We look for the volume per atom that brings the pressure of SnTe (rock salt) to 1.0 GPa, to within 0.3 GPa, calculating with r2SCAN+rVV10 in the unnamed plane-wave code. Calculations were possible only at 29.404, 30.03, 30.656, 31.754 and 32.532 Å³.

We start at 30.03 Å³, which gives 2.8 GPa.

The value so far is too high. Since a smaller volume means a higher pressure, the next setting should lie on the side that corrects this, so we try 30.656 Å³, which gives 1.6 GPa.

The direction was right, the step too small. At 32.532 Å³, further on, the result is -1.2 GPa.

The runs at 30.656 Å³ and 32.532 Å³ lie on either side of the target, so we go to 31.754 Å³ between them, which gives 0.0 GPa.

The search ends without a match. The target of 1.0 GPa falls between the results for the neighbouring settings 30.656 Å³ and 31.754 Å³, but both miss it by more than the tolerance. Of the two, 30.656 Å³ comes closest with 1.6 GPa, and a straight line between them meets the target at about 31.07 Å³.

To keep track of them, the runs are listed here in the same order in which they were done.

```
volume per atom (Å³),pressure (GPa)
30.03,2.8
30.656,1.6
32.532,-1.2
31.754,0.0
```